**How the pressure can be chosen to give SnSiO4 (P2_1/c) a set density**

For SnSiO4 (P2_1/c), we look for the pressure that brings the density to 5.91 g/cm³, allowing a deviation of 0.01 g/cm³, and we do so by running rigid-ion Morse calculations in LAMMPS. Here the choice is limited: a run can be performed at 0, 2.5, 5 and 7.5 GPa, and at no other setting.

We begin at 0 GPa, where the calculation yields 5.79 g/cm³.

To correct a value that is too low, we use the fact that pressure raises the density. It points to 2.5 GPa as the next setting, for which we find 5.85 g/cm³.

A linear estimate from the last two runs places the target near 5.0 GPa. The nearest setting we can use is 5 GPa, and there the calculation gives 5.91 g/cm³.

The result therefore lies close enough to the target of 5.91 g/cm³, and we stop after three runs.